Our task is to find, among 15 crystals that contain terbium, a crystal whose volume per atom is 16.3 Å³, within 0.4 Å³. Each candidate is calculated in turn with PBE, using VASP.

For every candidate the mean atomic mass is known beforehand, and we list it below.

```
candidate           mean atomic mass (u)
TbMn2Fe (R-3m)                      81.2
Tb2Co12P7 (P-6)                     59.1
Tb3FeB7 (Cmcm)                      55.3
TbNi4C4 (P4_2/nmc)                  49.1
Tb3AlFeS7 (P6_3)                    65.3
TbCr2As2 (Pmmn)                     82.6
TbS (rock salt)                     95.5
TbAl6Fe6 (Immm)                     50.5
TbFe3NiC (P6/mmm)                   66.2
Li2TbFe9 (R-3m)                     56.3
PrTbZnNi2 (C2/m)                    96.5
TbV2B2 (Fddd)                       56.5
TbNi4P2 (P4_2/mnm)                  65.1
Tb4MgCo (F-43m)                    119.8
TbMn2OsSi4 (Cmcm)                   71.4
```

Earlier results for crystals that contain terbium show that those with a higher mean atomic mass mostly have a larger volume per atom. We use this to guide the choice. The first candidate is TbCr2As2, and its volume per atom comes out as 18.7 Å³. The value lies above the target. Moving to a lower mean atomic mass, we calculate TbMn2OsSi4, whose mean atomic mass is 71.4 u, and get 14.4 Å³. The last two results, joined by a straight line, reach the target at a mean atomic mass of roughly 76.3 u. TbMn2Fe, with 81.2 u, is the nearest candidate left, and its result is 15.1 Å³. With three runs completed, the search has found nothing, and it is worth seeing why it stops. The rule guiding the search, applied to the results so far, calls for a mean atomic mass between 81.2 u and 82.6 u when aiming at 16.3 Å³. No untried candidate falls between those values. The closest we came was 15.1 Å³, for TbMn2Fe.